Among 12 crystals that contain silicon, which one reaches a mean nearest-neighbour distance of 2.4472 Å within 0.0200 Å? The mean nearest-neighbour distance is calculated for a single candidate at a time, using LDA in SIESTA.

The mean atomic mass needs no new calculation. The values for all candidates are these:

| candidate | mean atomic mass (u) |
|---|---|
| Ti3Co3SiGe2 (P-6) | 54.86 |
| Pd2Pt2Si3Ge (Pm) | 94.99 |
| SiPbO3 (cubic perovskite) | 56.66 |
| NiIrSi2 (Pmn2_1) | 76.77 |
| NiPtSi2 (Pmn2_1) | 77.49 |
| Mg2Ag4SiGeTe8 (C2) | 100.10 |
| HfSiGe2O8 (Cmm2) | 39.99 |
| Si3Ge2Sn3C4 (P3m1) | 52.81 |
| CoNiPt2Ir4Si8 (Cm) | 93.83 |
| HfSi6Ge3C4 (R3m) | 43.78 |
| TaW2MoSi8 (P2/m) | 72.44 |
| ZrSi7Ge3C5 (Pm) | 35.36 |

Within crystals that contain silicon, earlier results show the mean atomic masses and mean nearest-neighbour distances mostly rising together, with a higher mean atomic mass usually meaning a larger mean nearest-neighbour distance. This is what guides our choice. We start with Si3Ge2Sn3C4, which gives 2.0849 Å. That is too low, so next comes a crystal with a higher mean atomic mass: NiPtSi2, whose mean atomic mass is 77.49 u. It gives 2.3290 Å. A linear estimate from the last two results places the target near a mean atomic mass of 89.44 u. The closest remaining candidate is CoNiPt2Ir4Si8, at 93.83 u, which gives 2.3341 Å. Too low, so we move to a higher mean atomic mass and try Mg2Ag4SiGeTe8 (100.10 u). Its result is 2.6319 Å. From the last two results, a straight line reaches the target at a mean atomic mass of about 96.21 u. We take Pd2Pt2Si3Ge (94.99 u), the nearest remaining candidate, and get 2.4356 Å. With this result inside the tolerance, the search has found its crystal after five runs.